Thickness of a film with (110) faces as a handle on the band gap of K2O (antifluorite)

Here's a search for the thickness of a film with (110) faces at which K2O (antifluorite) has a band gap of 1.173 eV (tolerance 0.003 eV). All runs are PBEsol, done in the unnamed code. Keep in mind that runs are only possible at 4.5, 6.7, 9 and 11.2 Å, so the answer has to be one of those settings.

I started at 9 Å and got 1.166 eV. Too low. With only one point it isn't clear which way to move, so I tried 11.2 Å next and got 1.174 eV. This one is inside the tolerance, which ends the search.